For Li6MgF8 (Fm-3m) we set out to find the biaxial strain in the (110) plane at which its density reaches 2.75 g/cm³, within 0.01 g/cm³, by calculation with PBEsol in Quantum ESPRESSO 7.5. The calculations could only be carried out at -2, -1, 0, +1 and +2 %, so the answer has to be read from these settings.

At +2 %, the first calculation returned 2.58 g/cm³.
The value obtained so far was too low, and since stretching a crystal usually lowers its density, the search moved to 0 %, which gave 2.66 g/cm³.
A linear estimate from the latest two points places the target at roughly −2.2 %, and the run at the nearest setting, −2 %, returned 2.74 g/cm³.
This lies within the tolerance, so the search ended here after three runs.